# Effective electron mass as a selection criterion for crystals that contain caesium

Among 13 crystals that contain caesium we look for a crystal whose effective electron mass is 0.54 mₑ to within 0.02 mₑ. Each candidate is calculated separately with LDA, using PySCF. The structures used here come from an earlier relaxation with PBE. The table below gives the band gap of every candidate, taken from earlier calculations.

<table>
<tr><th>candidate</th><th>structure</th><th>band gap (eV)</th></tr>
<tr><td>Cs4Ag2BiSb</td><td>Amm2</td><td>0.81</td></tr>
<tr><td>CsPbBrCl2</td><td>P4/mmm</td><td>1.69</td></tr>
<tr><td>Cs3La3Si2Br4</td><td>Cc</td><td>0.52</td></tr>
<tr><td>Cs2TeSe2</td><td>Cmc2_1</td><td>0.66</td></tr>
<tr><td>CsK3Se6</td><td>Cm</td><td>0.57</td></tr>
<tr><td>CsKSe3</td><td>Cmc2_1</td><td>0.62</td></tr>
<tr><td>CsK3Ag2BiSb</td><td>Pm</td><td>0.77</td></tr>
<tr><td>Cs2K2Ag2BiSb</td><td>Pm</td><td>0.82</td></tr>
<tr><td>Cs3KSe6</td><td>Cm</td><td>0.51</td></tr>
<tr><td>CsPbBr2Cl</td><td>P4/mmm</td><td>1.70</td></tr>
<tr><td>Cs3KAg2BiSb</td><td>Pm</td><td>0.80</td></tr>
<tr><td>CsRbICl</td><td>P4mm</td><td>3.70</td></tr>
<tr><td>Cs3La3Si2Cl4</td><td>Cc</td><td>0.58</td></tr>
</table>

For crystals that contain caesium, earlier results suggest that a larger band gap usually comes with a smaller effective electron mass, so the choice follows that trend.

The first candidate is CsKSe3. Its effective electron mass comes out as 0.57 mₑ. A candidate with a larger band gap should bring the value down. The next one is CsK3Ag2BiSb, whose band gap is 0.77 eV, and it gives 0.20 mₑ. The value is too low. Moving to a smaller band gap, we calculate Cs2TeSe2, whose band gap is 0.66 eV, and obtain 0.54 mₑ. This matches the target of 0.54 mₑ within the tolerance. The crystal sought has been found.